**Memo: effective hole mass requirement and candidate selection among single layers**

This memo reports a search among 14 single layers for one with an effective hole mass of 0.57 mₑ, to within 0.03 mₑ. Candidates are calculated one after another with r2SCAN+D3(BJ) using the unnamed plane-wave code. The table below lists the minimum direct gap of each candidate, taken from earlier calculations.

| candidate | minimum direct gap (eV) |
|---|---|
| Sn3Se5S | 1.139 |
| WMoSe3S | 1.617 |
| Sn4Se7S | 1.218 |
| Th2SeS5 | 2.482 |
| Sb4Se3S3 | 0.961 |
| NbReMoS6 | 1.386 |
| Pt2Sn3S10 | 2.054 |
| ZrHf2Se4S2 | 1.762 |
| Hg3AsSe3SI | 2.157 |
| TiGeTe6 | 0.611 |
| Sn2O3 | 2.437 |
| In2Se3 | 1.759 |
| MgPSe3 | 2.481 |
| YSiTe3 | 1.453 |

Guided by earlier results for single layers, where a larger minimum direct gap mostly came with a larger effective hole mass, the search picks candidates accordingly.

1. The first candidate is ZrHf2Se4S2, and its effective hole mass comes out as 0.22 mₑ.
2. Next, Pt2Sn3S10, picked for its larger minimum direct gap of 2.054 eV because the last value was too low. It returns 0.58 mₑ.

Target of 0.57 mₑ met. This crystal is the one the search was after.